BaTiO3 (R3m): setting the density by biaxial strain in the (0001) plane

The question is which biaxial strain in the (0001) plane brings the density of BaTiO3 (R3m) to 5.75 g/cm³, within 0.02 g/cm³. Calculations with AM05 in VASP answer it. The available settings are -1, 0, +1 and +2 %. No others can be run.

Starting at 0 % yields 5.96 g/cm³. The value so far is too high. It is known that stretching a crystal usually lowers its density. This points to +1 %. The run there gave 5.85 g/cm³. A straight line through the last two results points to roughly +1.9 %. The next run uses +2 %, the nearest setting. It yields 5.75 g/cm³. This is within the tolerance. The search ends.